The task is to find the biaxial strain in the (001) plane at which Ni3Si2Ge (Pmm2) has a mean nearest-neighbour distance of 2.3493 Å. A deviation of 0.0010 Å is allowed. Each run is a calculation with MACE-MPA-0, done in MACE. The allowed settings are -1, 0, +1 and +2 %. We cannot run a calculation at any other setting.

We start at 0 %. The result is 2.3600 Å. Too high. With one point we cannot tell which way to move. So we try +2 %. The result is 2.3389 Å. Fit a straight line to the last two points. The target falls at about +1.0 %. So the next run is at +1 %. It gives 2.3489 Å. This value is close enough to the target of 2.3493 Å. The search stops here.